We asked at which share of Zn replaced by Mg the band gap of ZnO (zinc blende) reaches 1.89 eV, to within 0.10 eV, and answered this with PBE calculations in VASP 6.6.1. Runs could be performed only at 0, 25, 50, 75 and 100 %.

We started at 100 %, which gives 3.48 eV.

Because the first run was made at an extreme setting and its value came out too high, the search can move in one direction only. With 50 %, the result is 1.89 eV.

This is within the tolerance of the target, and the search ends here.